Step by step: choosing the pressure for a wanted density in PbTiO3 (cubic perovskite)

In this example, the question is at which pressure the density of PbTiO3 (cubic perovskite) reaches 8.669 g/cm³, within 0.020 g/cm³. To answer it, we run calculations with PBEsol in Quantum ESPRESSO. Keep in mind that runs can only be done at the following settings: 0, 4, 8 and 12 GPa.

As a first run, we take 0 GPa. This gives 8.355 g/cm³. So far the value is too low. Since pressure raises the density, the next setting should lie on the side this points to, so we try 8 GPa. It gives 8.682 g/cm³. This result is close enough to the target of 8.669 g/cm³, and the search stops here after two runs. To hit 8.669 g/cm³ exactly, interpolation between the runs points to a setting of about 7.68 GPa.